Problem: from 11 crystals of the CdI2 type, find a crystal with a maximum zone-centre phonon frequency without LO shift of 361.25 cm⁻¹ (tolerance 9.00 cm⁻¹). The maximum zone-centre phonon frequency without LO shift is computed with LDA in CP2K for one candidate at a time. For each candidate, the table lists the volume per atom obtained in earlier calculations.

```
candidate	volume per atom (Å³)
SnSe2	24.689
SnTe2	29.863
Al2Ga	16.035
Al2Co	12.825
TiSe2	20.097
TiS2	17.263
TiTe2	25.389
VS2	15.520
CaSi2	20.360
VSe2	18.488
ZrTe2	28.531
```

For crystals of the CdI2 type, earlier results suggest that a larger volume per atom usually comes with a lower maximum zone-centre phonon frequency without LO shift, so the choice follows that trend.

First, TiSe2 is calculated, with a maximum zone-centre phonon frequency without LO shift of 314.82 cm⁻¹.

The result is below the target. The next candidate should have a smaller volume per atom, and VSe2 (volume per atom 18.488 Å³) gives 364.93 cm⁻¹.

With a result this close to 361.25 cm⁻¹, this crystal is the one looked for, and the search is complete.